**ZrHf3O8 (P-4m2): biaxial strain in the (100) plane required for a given density**

The biaxial strain in the (100) plane is sought at which ZrHf3O8 (P-4m2) has a density of 9.54 g/cm³ (tolerance 0.02 g/cm³). Runs are done with PET-MAD-S 1.6 in UPET. The search is confined to -1.6, -0.8, 0, +0.8 and +1.6 %, since runs are possible at these settings only.

The first run, at 0 %, gives 9.36 g/cm³. The result so far is too low, and stretching a crystal usually lowers its density. On that basis the search continues with -1.6 %, which returns 9.55 g/cm³. The search ends here, since the result is close enough to the target. Total: two runs.